# The band gap of crystals that contain fluorine and the selection of a candidate

Among 15 crystals that contain fluorine, the aim is to find one with a band gap of 6.26 eV, within 0.30 eV, calculating one candidate at a time with LDA in FLEUR. Structural relaxation had already been done with r2SCAN, and the calculations use those structures. The following table gives the known mean atomic mass of every candidate.

| candidate | structure | mean atomic mass (u) |
|---|---|---|
| CaZn3F8 | Pm-3m | 32 |
| LiAu2F4 | spinel | 68 |
| Ba2CuO2F | R-3m | 65 |
| BaSrCu2S2F2 | P4mm | 57 |
| PbF3 | Fm-3m | 66 |
| TlCoF3 | P4/mmm | 64 |
| NaF | rock salt | 21 |
| Li2HfF6 | P-31m | 34 |
| Ca2OF2 | Cmmm | 27 |
| CaF2 | fluorite | 26 |
| VClF3 | cubic perovskite | 29 |
| LiAg2F4 | spinel | 43 |
| AgF | rock salt | 63 |
| CaPbF6 | Fm-3m | 45 |
| CuGePF | P4/mmm | 47 |

Among crystals that contain fluorine, a higher mean atomic mass has mostly gone with a smaller band gap in earlier results, and the choice of candidates follows this.

A first calculation for PbF3 yields 1.96 eV.

With the value too low, LiAg2F4 follows, having a lower mean atomic mass of 43 u. It gives 0.00 eV.

The result for LiAg2F4 moved away from the target, against the rule of thumb, so mean atomic mass is not all that counts. The search continues. Since the value is too low, a crystal with a lower mean atomic mass is chosen next. This is NaF, with 21 u, and it gives 6.14 eV.

With this result inside the tolerance, the search among crystals ends after three runs.